Question: at which share of Te replaced by S does the density of Mg3CdTe3Se (Pmm2) reach 3.100 g/cm³, within 0.050 g/cm³? Calculations with PET-MAD-S 1.6 in UPET answer it. The set of possible settings is fixed. It consists of 0, 33.3, 66.7 and 100 %.

The first run is at 33.3 %. It gives 3.915 g/cm³. A second run is needed to find the direction, since the value is too high. At 66.7 % it gives 3.552 g/cm³.

The value moved toward the target but did not reach it. A run further on, at 100 %, gives 3.102 g/cm³. The result is close enough to the target 3.100 g/cm³. No further run is needed.